The task: find, among 11 crystals of three elements, a crystal whose volume per atom is 17.68 Å³ within 0.80 Å³. We run PET-MAD-S 1.6 in UPET 0.3.1, one candidate at a time.

Here is the mean atomic mass of every candidate, which we know beforehand.

| candidate | structure | mean atomic mass (u) |
|---|---|---|
| ScInN2 | P-1 | 47 |
| AgGeF6 | P-1 | 37 |
| Co2MoB4 | Immm | 37 |
| SrInSn | P6_3/mmc | 107 |
| Rb2PtS2 | Immm | 86 |
| Nb3CrN4 | Imm2 | 48 |
| Sc3Al2N5 | R-3m | 26 |
| ScTaP2 | P-6m2 | 72 |
| Na3SI | Pm-3m | 46 |
| TiGaNi | P-62m | 59 |
| Li4AsF | R-3m | 20 |

For crystals of three elements, earlier results point to a pattern: when the mean atomic mass is higher, the volume per atom is mostly larger as well. We choose candidates with that in mind.

1. First up is Rb2PtS2, which gives 26.46 Å³.
2. Too high, which points to a lower mean atomic mass. TiGaNi, at 59 u, gives 13.63 Å³.
3. From the last two results, a straight line gives a mean atomic mass of about 68 u. Closest among the rest is ScTaP2 at 72 u, which gives 17.31 Å³.

The search stops with this crystal, since it is the one we were looking for.